Which pressure gives HfFe2 (P6_3/mmc) a lattice parameter a of 4.88 Å, within 0.01 Å? We find out by calculation with CHGNet 0.3.0 in the chgnet package. Only the settings 0, 5, 10 and 15 GPa are open to us.

At 0 GPa, the first run yields 4.94 Å.

So far the value is too high. We know that pressure usually shortens the lattice parameters. The search therefore moves to 10 GPa. The result is 4.84 Å.

By a linear estimate, the target lies at about 6.0 GPa. The nearest setting available is 5 GPa, which yields 4.88 Å.

This falls within the tolerance. No further runs are needed.